### Strain along [010] under uniaxial stress as a control parameter for the band gap of AlGa2As3 (Imm2)

The target is a band gap of 0.69 eV for AlGa2As3 (Imm2), within 0.01 eV. The corresponding strain along [010] under uniaxial stress is located by a sequence of PBEsol calculations in VASP. Runs can be performed at 0, +1, +2 and +3 % and at no other settings.

The initial run is made at 0 % and yields 0.89 eV.

The search began at an extreme of the available settings. The value obtained there was too high, which leaves only settings on one side. Of these, +2 % is taken next and gives 0.76 eV.

The straight line through the two most recent results meets the target at roughly +3.1 %. At +3 %, the nearest setting that can be used, the calculation gives 0.69 eV.

The target, 0.69 eV, is thus reached within the tolerance after three runs.